### Tuning the mean nearest-neighbour distance of W3Si4Ge2 (I4/mmm) by biaxial strain in the (001) plane

For W3Si4Ge2 (I4/mmm) I look for the biaxial strain in the (001) plane that brings the mean nearest-neighbour distance to 2.599 Å within 0.001 Å. The runs are PET-OMAD-S calculations done in UPET 0.3.1. For this question I am restricted to runs at 0, +0.75, +1.5 and +2.25 %.

I start at 0 % and obtain 2.605 Å.

I began at an extreme setting, and the value came out too high. That leaves the settings on a single side, and of these I take +1.5 % next. The result is 2.599 Å.

This result lies close enough to 2.599 Å, and the search ends after two runs.